One at a time, 11 crystals of three elements are examined with PBEsol in VASP to find a crystal whose heat capacity at 300 K comes to 17.57 J/(K·mol of atoms), within 0.10 J/(K·mol of atoms). As a guide, the following table gives the mean atomic mass of each crystal, already known.

```
candidate             mean atomic mass (u)
Al3InSb4 (P-43m)                      85.4
SrClF (P4/nmm)                        47.4
LiGaS2 (I-42d)                        35.2
Ti4BeRu3 (Im-3m)                      63.0
SrSn2As2 (R-3m)                       95.0
HgZnTe2 (R3m)                        130.3
Y2SbP (P4/mmm)                        82.6
Sr3PbO (Pm-3m)                        97.2
CaCu2Si2 (I4/mmm)                     44.7
AlGaO3 (R3c)                          28.9
LiCdP (half-Heusler)                  50.1
```

The choice of candidates is guided by a trend seen in earlier results for crystals of three elements, in which a higher mean atomic mass is mostly accompanied by a higher heat capacity at 300 K. The first candidate is HgZnTe2, whose heat capacity at 300 K comes out as 24.44 J/(K·mol of atoms). Too high, then. Moving to a lower mean atomic mass leads to AlGaO3 (28.9 u), for which the calculation returns 17.60 J/(K·mol of atoms). This crystal is therefore the one sought, and the search ends here.